Screening crystals of space group R-3m for a wanted value of maximum zone-centre phonon frequency without LO shift

The task is to pick from 8 crystals of space group R-3m one whose maximum zone-centre phonon frequency without LO shift is 243.5 cm⁻¹, to within 20.0 cm⁻¹. I run revPBE calculations in SIESTA for one candidate after another. Earlier calculations give the volume per atom of each candidate, as listed below.

| candidate | volume per atom (Å³) |
|---|---|
| ZrGeN2 | 13.41 |
| CdPbTe2 | 33.08 |
| SrAg4Bi2 | 26.30 |
| SrHfP2 | 23.20 |
| NaBiS2 | 25.55 |
| CsNaF2 | 20.97 |
| Ca2N | 24.26 |
| ScInN2 | 12.56 |

In earlier results for crystals of space group R-3m, the maximum zone-centre phonon frequency without LO shift is mostly lower when the volume per atom is larger. This tells me which candidate to try.

I start with SrAg4Bi2, whose maximum zone-centre phonon frequency without LO shift comes out as 117.3 cm⁻¹.

To bring the value up I need a smaller volume per atom, so I calculate SrHfP2 (23.20 Å³) and find 318.4 cm⁻¹.

A straight line through the last two results puts the target at a volume per atom of about 24.35 Å³. Of the crystals left, Ca2N comes nearest (24.26 Å³), and it gives 395.7 cm⁻¹.

With Ca2N I went further from the target, contrary to the rule of thumb. The volume per atom alone does not decide the matter, and I go on. To bring the value down I need a larger volume per atom, so I calculate NaBiS2 (25.55 Å³) and find 242.0 cm⁻¹.

This crystal is the answer, and I need no further candidates.